Which of 11 crystals of space group P3m1 has a density of 3.7 g/cm³, within 0.3 g/cm³? The density is calculated with MACE-MPA-0 in MACE 0.3.16, one candidate at a time.

The mean atomic mass is already known for every candidate:

```
candidate	mean atomic mass (u)
Ga3Sb2As	88
Mg6SeS5	32
Ta2Nb2CN3	75
Ta2Ru2CN3	77
Mg3HgTe2S2	74
MgCd3O4	53
Mg2Zn3CdSe6	69
Mn2HgS3	68
MgHg3S3O	92
ZnCd2Te3	112
CoPtSi	94
```

The choice draws on earlier results for crystals of space group P3m1: there, a higher mean atomic mass usually comes with a higher density.

For Ta2Ru2CN3, the first candidate, the density comes out as 11.3 g/cm³.

Too high, so the search moves to a lower mean atomic mass and takes Mg6SeS5 (32 u), which yields 2.2 g/cm³.

This is too low, so the next candidate has a higher mean atomic mass: MgCd3O4, at 53 u. It gives 5.6 g/cm³.

The search ends without a match. The results so far and the rule that guided the search indicate that the wanted crystal should have a mean atomic mass between 32 u and 53 u, but no untried candidate falls in that range. The closest result was that of Mg6SeS5, at 2.2 g/cm³.